Among 13 crystals that contain copper, a crystal is sought whose mean nearest-neighbour distance equals 2.5270 Å, within 0.0400 Å. Each candidate is calculated in turn with PBE in VASP 6.6.1. Each candidate's mean atomic mass, known beforehand, is given in the following table.

| candidate | structure | mean atomic mass (u) |
|---|---|---|
| Al2NiCu | Imm2 | 44.1 |
| MgHfCu2O4 | P-6m2 | 49.2 |
| Al2Ni2CuPt | P4mm | 71.7 |
| CdCu2 | P6_3/mmc | 79.8 |
| Ta2Cu | P4/mmm | 141.8 |
| Ga2Cu9Au | P3m1 | 75.7 |
| TlCuC2O6 | R-3 | 38.8 |
| Cu6Br5Cl | P31m | 68.0 |
| InCuAg5Sn | Pm | 104.6 |
| Na2CuSi2O6 | P2_1/c | 23.8 |
| Li4FeCuO4 | P2/m | 21.1 |
| InCuTe2 | I-42d | 108.4 |
| InNiCuSb | P2_1 | 89.7 |

Among crystals that contain copper, a higher mean atomic mass has mostly gone with a larger mean nearest-neighbour distance in earlier results. The choice of candidate follows this.

As a starting point, CdCu2 is calculated, giving a mean nearest-neighbour distance of 2.6319 Å. A lower mean atomic mass is needed after this high result, and Al2Ni2CuPt, at 71.7 u, is calculated next, giving 2.5028 Å. The result matches the target of 2.5270 Å within the tolerance, so this is the crystal that was looked for.